Using PBEsol in VASP, we look for the biaxial strain in the (100) plane that brings the mean nearest-neighbour distance of Mg4ZnCdAs4 (Pm) to 2.6266 Å, with a tolerance of 0.0007 Å. The available settings are limited to -1.5, -1, -0.5 and 0 %.

At 0 %, the first calculation yields 2.6306 Å.

Our current value is too high, and stretching a crystal usually moves its atoms apart. The search therefore moves to −0.5 %, which gives 2.6267 Å.

The result is close enough to the target, so we are done after two runs.